At which biaxial strain in its plane does the electron affinity of SnSb2Te4 (single layer) come to 4.42 eV, within 0.02 eV? We determine this with HSE06 in VASP. The crystal structures come from an earlier relaxation with PBE. The available settings are -0.8, 0, +0.8 and +1.6 %, and no others.

The search begins at -0.8 %, where the result is 4.16 eV. A first result below the target at the outermost setting leaves only one direction open. The search therefore turns to 0 % and finds 4.29 eV. The last two runs, joined by a straight line, point to about +0.80 %. At +0.8 %, the nearest available setting, the result is 4.41 eV. With this value inside the tolerance, no further run is needed.

For reference, the table below collects every run from the preceding paragraphs in chronological order.

| strain (%) | electron affinity (eV) |
|---|---|
| -0.8 | 4.16 |
| 0 | 4.29 |
| 0.8 | 4.41 |